At which thickness of a film with (110) faces does the minimum direct gap of AlAs (zinc blende) come to 1.60 eV, within 0.01 eV? Calculations with PBE, run in ABINIT, are used to settle this. The available settings are 4.1, 8.1, 12.2 and 16.2 Å, and runs at any other setting are not possible.

The initial run is made at 4.1 Å and returns 2.12 eV. With the starting setting at the edge of what is available and its result above the target, the search can only proceed in one direction. It moves to 12.2 Å, where the calculation returns 1.62 eV. Since the last change helped but fell short, the setting is pushed further to 16.2 Å. The result there is 1.60 eV. The value is close enough to the target, and the workflow ends the search at this point.